Among 12 crystals that contain indium, I look for an effective electron mass of 0.11 mₑ within 0.01 mₑ. Each candidate is calculated in turn with PBEsol+D3(BJ) in SIESTA 5.4.2.

From earlier calculations, I have the following values of band gap for the candidates.

```
candidate        band gap (eV)
In4Se3S (P3m1)           0.450
In4TeSe2S (Pm)           0.362
GaIn3P4 (R3m)            0.645
AlIn5P6 (P3m1)           1.076
GaInSe2 (R3m)            0.314
In7As3P4 (Cm)            0.375
Ca2In2O5 (Ima2)          1.102
GaInH6N2F6 (Cm)          4.709
Ga2InN3 (Cm)             0.880
In2SeS (R3m)             0.469
AlInO3 (R3c)             2.252
In3BP4 (P-43m)           0.510
```

I guide the selection by a trend seen in earlier results for crystals that contain indium: a larger band gap mostly comes with a larger effective electron mass.

1. A first calculation for Ca2In2O5 yields 0.33 mₑ.
2. The result exceeds the target. I therefore choose GaInSe2, whose band gap is smaller at 0.314 eV, and obtain 0.06 mₑ.
3. A linear estimate from the last two points gives a band gap of about 0.460 eV. I therefore calculate In2SeS, with 0.469 eV the closest remaining, and get 0.08 mₑ.
4. The result falls short of the target. I therefore choose GaIn3P4, whose band gap is larger at 0.645 eV, and obtain 0.09 mₑ.
5. Too low. A crystal with a larger band gap comes next, namely Ga2InN3 at 0.880 eV, which gives 0.11 mₑ.

The value agrees with 0.11 mₑ within the tolerance, so this crystal is the answer to the search.